Here is a search problem. Which of these 11 crystals that contain cadmium has a longitudinal speed of sound of 6.295 km/s to within 0.200 km/s? We answer it with MACE 0.3.16 at the MACE-MPA-0 level, one candidate after another.

We start from the mean nearest-neighbour distance of the candidates, which earlier calculations provide:

| candidate | structure | mean nearest-neighbour distance (Å) |
|---|---|---|
| Zn2CdTeS2 | Imm2 | 2.47 |
| CdAs2O6 | P-31m | 1.92 |
| Cd6TeSe5 | Cm | 2.71 |
| Zn3CdHg2Se3S3 | Cm | 2.49 |
| ZnCd2HgTe4 | Pm | 2.79 |
| CdHg2Te3 | P3m1 | 2.88 |
| ZnCdSn4O10 | Amm2 | 2.05 |
| Al4CdCuO8 | F-43m | 1.96 |
| ZnAl4CdO8 | F-43m | 1.95 |
| Zn2CdTe2Se | Cm | 2.60 |
| CdAl2O4 | R3m | 1.92 |

Earlier results for crystals that contain cadmium show that those with a larger mean nearest-neighbour distance mostly have a lower longitudinal speed of sound. We use this to guide the choice.

The first candidate is Cd6TeSe5. Its longitudinal speed of sound comes out as 3.250 km/s.

Being below the target, the result points to a smaller mean nearest-neighbour distance. For ZnCdSn4O10 (mean nearest-neighbour distance 2.05 Å), the calculation gave 5.633 km/s.

This is too low, so a crystal with a smaller mean nearest-neighbour distance is chosen next: CdAs2O6, with a mean nearest-neighbour distance of 1.92 Å. It gives 6.127 km/s.

This crystal fits the target, and the search is done.